# Screening crystals that contain zirconium by band gap

Among 13 crystals that contain zirconium, we look for one whose band gap is 1.72 eV, to within 0.07 eV. Each candidate is calculated in turn with r2SCAN+D3(BJ), using GPAW. The following table gives, for each candidate, the formation energy obtained in earlier calculations.

\begin{tabular}{lr}
\hline
candidate & formation energy (eV/atom) \\
\hline
ZrTeSe2 (Pm) & -1.089 \\
ZrHfSnSe6 (P3m1) & -1.195 \\
ZrSnS4 (P3m1) & -1.249 \\
ZrPbBr6 (P312) & -1.615 \\
Zr2HfSe3S3 (P3m1) & -1.737 \\
Zr3TeSe5 (P3m1) & -1.496 \\
ZrPtSn2Se8 (P2/m) & -0.677 \\
ZrSn3Te8 (Cm) & -0.350 \\
ZrHf2TiBr4N4 (Fmm2) & -1.925 \\
ZrHf2Se3S3 (P3m1) & -1.732 \\
Zr2Te5S (Pm) & -0.934 \\
ZrMoS4 (Cm) & -1.248 \\
ZrSnSe4 (P-3m1) & -1.016 \\
\hline
\end{tabular}

In earlier results for crystals that contain zirconium, the crystals whose formation energy is higher mostly have a band gap that is smaller. This trend guides the choice. The search starts with ZrTeSe2. Its band gap is 0.00 eV. To bring the value up, we move to a lower formation energy and take ZrHf2TiBr4N4, at -1.925 eV/atom. The calculation gives 1.76 eV. This crystal satisfies the search, which ends here after two runs.